My question here is simple: what shear strain between [001] and [100] brings the mean nearest-neighbour distance of Nb4CN3 (Cmmm) to 2.1485 Å, give or take 0.0020 Å? To find out, I ran MACE-MPA-0 calculations in MACE. I could only run the calculations at 0, +1.5, +3 and +4.5 %, so the answer has to come from those settings.

I started at 0 % and got 2.1950 Å. At the edge of the available range, the first setting gives a value above the target. The search is thus restricted to one side. Setting +3 % is tried next and yields 2.1574 Å. That step went the right way but not far enough, so I went further, to +4.5 %. It gives 2.1488 Å. Since this is within the tolerance, there was no need for another run.